For NaLiAl2O4 (Pc), the biaxial strain in the (100) plane required to bring the strain normal to the plane to 0.6 %, within 0.1 %, was established by a series of PBE calculations with Quantum ESPRESSO. No runs are possible at settings other than -2, -1, +1 and +2 %.

The first calculation, performed at +1 %, yielded −0.6 %. The value obtained so far was too low. Since a crystal that is stretched in a plane usually gets thinner across it, the search moved to −2 %, which gave 1.3 %. Linear estimation from the last two runs gives approximately −0.9 %. The calculation was therefore performed at −1 %, the nearest setting available, and gave 0.6 %. With this value, the target is reproduced within the tolerance, and the search was terminated.